### Looking among crystals of space group C2/m that contain oxygen for a set volume per atom

Aim: among 13 crystals of space group C2/m that contain oxygen, find one with a volume per atom of 13.32 Å³, within 0.20 Å³. Candidates are calculated one by one with PBEsol in VASP.

The table lists the mean atomic mass of each candidate, which is already known.

| candidate | mean atomic mass (u) |
|---|---|
| Na5ReO6 | 33.10 |
| Sr2MgTeO6 | 42.31 |
| Al2O3 | 20.39 |
| NaSc2AgO4 | 35.60 |
| In2CoAg3O6 | 59.01 |
| Sc2AlAg3O6 | 44.71 |
| Li2FeO3 | 19.62 |
| In3WMo2O12 | 50.68 |
| La4B2O5 | 59.75 |
| KVO2 | 30.51 |
| Ti3SnO8 | 32.53 |
| HfTi2VO8 | 37.76 |
| Mg4HfTiO8 | 32.25 |

Earlier results for crystals of space group C2/m that contain oxygen show that those with a higher mean atomic mass mostly have a larger volume per atom. This guides the choice here, though the rule is drawn from crystals of space group C2/m that contain oxygen only.

For KVO2, the first candidate, the volume per atom is 11.77 Å³. Too low. The next candidate should have a higher mean atomic mass, so Sr2MgTeO6 (42.31 u) is tried. It gives 12.43 Å³. Joining the last two points with a straight line gives a mean atomic mass near 58.22 u. In2CoAg3O6, with 59.01 u, is nearest among the rest and gives 13.19 Å³. This is the crystal that was looked for, so the search ends here.